The task was to find which of 13 crystals that contain tantalum had a mean nearest-neighbour distance of 2.367 Å, within 0.020 Å. The mean nearest-neighbour distance was calculated with vdW-DF-cx in SIESTA 5.4.2 for one candidate at a time. The following table lists the candidates with their mean atomic mass, which did not need to be calculated.

| candidate | mean atomic mass (u) |
|---|---|
| Hf2TiTa2Se10 (P3m1) | 104 |
| TaIrWMo (F-43m) | 163 |
| KTaS3 (R3c) | 63 |
| Ti2TaNbN4 (P2/m) | 53 |
| Ta2VMn (P2/m) | 117 |
| Ta3Sb (Pm-3n) | 166 |
| TaVW2 (P4/mmm) | 150 |
| HfTa2Nb2N5 (R-3m) | 80 |
| Ta3Zn (Pmm2) | 152 |
| Ta2CuAgS4 (P3m1) | 83 |
| NaTaS3 (R3c) | 60 |
| HfTa2SiC2 (P-3m1) | 99 |
| LiTaS3 (R3c) | 57 |

Earlier results for crystals that contain tantalum showed that those with a higher mean atomic mass mostly had a larger mean nearest-neighbour distance, and this was used to guide the choice of candidates.

I started with TaVW2, which gave 2.725 Å. Since the result was above the target, I moved to a lower mean atomic mass and took HfTa2Nb2N5 (80 u). This gave 2.202 Å. A linear estimate from the last two results placed the target at a mean atomic mass of about 102 u. The nearest candidate left was Hf2TiTa2Se10 (104 u), which gave 2.626 Å. A straight line through the last two results put the target at a mean atomic mass of about 89 u. Of the remaining candidates, Ta2CuAgS4 came closest, with 83 u, and it gave 2.381 Å. This crystal was therefore the one sought, found after four runs.